**Step by step: choosing the share of Os replaced by Ru for a wanted lattice parameter c in Os (hcp)**

The task: find the share of Os replaced by Ru at which Os (hcp) has a lattice parameter c of 4.3168 Å, give or take 0.0030 Å. Calculations with PBE, run in VASP, will answer it. Before you choose, check which settings are available. The calculations exist only for 0, 25, 50, 75 and 100 %.

Starting at 100 %, the result is 4.2907 Å. Because we started at an extreme setting and the result was too low, there is only one direction left to go. Next comes 75 %, which gives 4.3057 Å. From the last two runs, a linear estimate puts the target at roughly 56 %. We take 50 %, the nearest available setting, and obtain 4.3187 Å. Here the result matches the target of 4.3168 Å within the tolerance, and the search ends.

Here is a summary of all the runs, arranged in the order in which they were performed.

```
share replaced (%)   c (Å)
100                 4.2907
75                  4.3057
50                  4.3187
```